The target is a Young's modulus of 332.82 GPa, within 9.00 GPa. There are 10 crystals that contain niobium to choose from. Each is calculated in turn with PET-OMat-S in UPET.

For each candidate, earlier calculations provide the formation energy. These values are given in the table.

| candidate | formation energy (eV/atom) |
|---|---|
| Ti2NbAl3Co2 (Pmm2) | -0.3600 |
| TaNbV (Imma) | 0.0304 |
| Nb2CoCuSn2 (P3m1) | -0.0522 |
| NbSiC2 (P-4m2) | 0.2040 |
| HfNb2CN2 (Imm2) | -1.1080 |
| Ta3Nb3Sb2 (R-3) | -0.1744 |
| TaNbP2 (P-6) | -0.3857 |
| TiTa4NbC4 (C2/m) | -0.6976 |
| TiTa2Nb2N5 (P-6m2) | -1.2586 |
| Ta2NbCrP4 (Pmm2) | -0.7630 |

We choose candidates using a trend in earlier results for crystals that contain niobium. In these, the Young's modulus is mostly lower when the formation energy is higher.

We start with TiTa2Nb2N5, which gives 505.49 GPa. Since the value is too high, we move to a higher formation energy. The candidate is TiTa4NbC4 (-0.6976 eV/atom), which gives 338.39 GPa. This is the crystal we were looking for. No more candidates are needed.